Question: which of 11 crystals that contain phosphorus reaches a density of 6.986 g/cm³, within 0.100 g/cm³? I answer it one calculation at a time, with MACE-MPA-0 in MACE 0.3.16. The mean atomic mass of each candidate is already known:

```
candidate,structure,mean atomic mass (u)
CeIr2P2,P4/nmm,117.30
Nb4AsP3,Cm,67.43
In5AsP3N,R3m,75.60
MgCoPI,Pmm2,60.28
Co2P,antifluorite,49.61
LiAsP3HO10,C2,20.99
Ga3As2P,Imm2,65.00
BaPd2SbP,P4mm,100.58
Al2Ga2SbP3,Pm,51.01
Al2In2AsP3,Amm2,56.43
AlIn2Sb2P,I-4m2,88.52
```

Among crystals that contain phosphorus, a higher mean atomic mass has mostly gone with a higher density in earlier results. This guides my choice. First candidate: AlIn2Sb2P. Result: 4.808 g/cm³. That is below the target. Next is CeIr2P2, with a higher mean atomic mass of 117.30 u. Result: 11.659 g/cm³. Linear estimate: the target lies near a mean atomic mass of 97.67 u. The closest remaining candidate is BaPd2SbP (100.58 u), which gives 7.077 g/cm³. This is the crystal I was looking for.